Step by step: matching a target volume per atom among crystals of four elements

Which of these 12 crystals of four elements has a volume per atom of 14.18 Å³, to within 0.50 Å³? To find out, we calculate the volume per atom for one candidate at a time, using PBE in VASP 6.6.1. For each candidate, the mean atomic mass is already available. The table below lists it.

| candidate | mean atomic mass (u) |
|---|---|
| BaTiAl2O6 (R32) | 34 |
| Cs2MnTlF6 (Fm-3m) | 64 |
| Al2In3Sb3N2 (Imm2) | 79 |
| ZrSi4Ge2C3 (P3m1) | 38 |
| Co3Pd2BiAs (Fd-3m) | 96 |
| NiAuSnSb (P3m1) | 124 |
| Sc3AlGaN5 (R3m) | 30 |
| MnFeCoS4 (Imma) | 43 |
| InBSbAs (P3m1) | 81 |
| MnFe4Ni3Pd2 (P4mm) | 67 |
| LaScCrGa6 (F-43m) | 73 |
| Hf2TaVSi4 (Pmmm) | 88 |

Earlier results for crystals of four elements show that those with a higher mean atomic mass mostly have a larger volume per atom as well. We can use this to guide our choice among the candidates. The first candidate is LaScCrGa6. Its volume per atom comes out as 19.20 Å³. To bring the value down, a crystal with a lower mean atomic mass is needed. MnFeCoS4, with a mean atomic mass of 43 u, gives 15.32 Å³. The last two results define a straight line, and that line meets the target at a mean atomic mass of about 34 u. Of the remaining candidates, BaTiAl2O6, with 34 u, is the best match. It gives 11.08 Å³. From a straight line through the two most recent results, we aim for a mean atomic mass of about 41 u. The nearest candidate left is ZrSi4Ge2C3, at 38 u, and the calculation gives 14.44 Å³. This lies close enough to 14.18 Å³, so the search ends with this crystal after four runs.